In2AsP (P-4m2): finding the strain along [001] under uniaxial stress that gives a chosen volume per atom

For In2AsP (P-4m2), the volume per atom depends on the strain along [001] under uniaxial stress. Runs with PBEsol in VASP 6.6.1 are used to find where it equals 26.89 Å³, within 0.02 Å³. The available runs are limited to 0, +1.5, +3 and +4.5 %.

The first run, at 0 %, gives 26.77 Å³. The current value is too low. Since stretching a crystal usually gives it more volume, the setting should move accordingly. The next run uses +3 %. Its value is 27.03 Å³. By a linear estimate, the target lies at about +1.4 %. The closest setting we can use is +1.5 %, which gives 26.90 Å³. The result falls within the tolerance around the target. The search is complete after three runs.